### The share of O replaced by N at which MgV2O6 (C2/m) attains a prescribed lattice parameter c

The share of O replaced by N is varied until the lattice parameter c of MgV2O6 (C2/m) lies within 0.01 Å of 7.13 Å. The lattice parameter c is obtained with PBEsol in VASP 6.6.1. Only the settings 0, 5.56, 8.33 and 16.67 % are available for calculation.

At 0 %, the first run yields 7.00 Å. At the starting setting, which lies at one end of the range, the value came out too low. All remaining candidates lie on one side of this setting. Of these, 5.56 % was run next. Its result is 7.04 Å. Drawing a straight line through the last two runs gives about 18.1 %. At 16.67 %, the nearest available setting, the result is 7.13 Å. The deviation from 7.13 Å is within the tolerance. In total, the search took three runs.